This section describes a search among 17 films with (110) faces for an electron affinity of 1.316 eV (tolerance 0.100 eV). Candidates were calculated sequentially with PBE0@PBE in GPAW. All calculations used structures that had been relaxed beforehand with PBE.

Each candidate's band gap is already known from earlier calculations, and the values are tabulated as follows.

<table>
<tr><th>candidate</th><th>crystal structure</th><th>film</th><th>band gap (eV)</th></tr>
<tr><td>ZnO(110)</td><td>zinc blende</td><td>9.8 Å</td><td>3.434</td></tr>
<tr><td>SiGe(110)</td><td>zinc blende</td><td>9.9 Å, H-capped</td><td>2.436</td></tr>
<tr><td>CdTe(110)</td><td>zinc blende</td><td>4.7 Å</td><td>3.356</td></tr>
<tr><td>Pb6Te2SeS3(110)</td><td>P2/m</td><td>3.8 Å</td><td>1.681</td></tr>
<tr><td>Al5Sb2As3(110)</td><td>–</td><td>10 Å, Sb at the surface</td><td>1.469</td></tr>
<tr><td>GaP(110)</td><td>zinc blende</td><td>3.9 Å</td><td>3.326</td></tr>
<tr><td>Mg2SO(110)</td><td>P4/mmm</td><td>4.9 Å</td><td>5.171</td></tr>
<tr><td>SiSe2(110)</td><td>I-42d</td><td>10.0 Å</td><td>3.668</td></tr>
<tr><td>Cs2GeF6(110)</td><td>Fm-3m</td><td>9.7 Å</td><td>8.863</td></tr>
<tr><td>AlN(110)</td><td>zinc blende</td><td>15.6 Å</td><td>4.718</td></tr>
<tr><td>Rb2BrCl(110)</td><td>P4/mmm</td><td>14.5 Å</td><td>5.787</td></tr>
<tr><td>HfSnO4(110)</td><td>I4_1/amd</td><td>9.6 Å</td><td>4.283</td></tr>
<tr><td>GaSb(110)</td><td>–</td><td>11 Å, Sb at the surface</td><td>1.644</td></tr>
<tr><td>Y2Si2O7(110)</td><td>C2/m</td><td>5.4 Å</td><td>6.126</td></tr>
<tr><td>NaCl(110)</td><td>rock salt</td><td>14.1 Å</td><td>6.355</td></tr>
<tr><td>InAlN2(110)</td><td>I-42d</td><td>10.1 Å</td><td>2.669</td></tr>
<tr><td>InP(110)</td><td>zinc blende</td><td>6.3 Å</td><td>1.930</td></tr>
</table>

Previous results for films with (110) faces show a general tendency for the electron affinity to be smaller when the band gap is larger, and candidates were chosen with this in mind.

1. The first candidate is InAlN2(110), for which the electron affinity comes out at 3.840 eV.
2. Being above the target, this result points to a larger band gap. NaCl(110), with 6.355 eV, was therefore calculated next and gives 1.344 eV.

This is the crystal sought, identified after two runs.